Tuning the density of MnTe (NiAs type) through the biaxial strain in the (11-20) plane

The question here is which biaxial strain in the (11-20) plane brings the density of MnTe (NiAs type) to 7.08 g/cm³ within 0.01 g/cm³, and we address it with PBEsol in GPAW. Only the settings 0, +0.5, +1 and +1.5 % were available for the calculations, and any answer must be drawn from them.

The search opens with a run at 0 %, which gives 7.17 g/cm³. The value so far was too high. Because stretching a crystal usually lowers its density, the next run used +0.5 %, which gave 7.12 g/cm³. Drawing a straight line through the last two results places the target near +0.90 %. The run at +1 %, the nearest possible setting, gives 7.08 g/cm³. That is close enough to the target of 7.08 g/cm³, and the search is complete after three runs.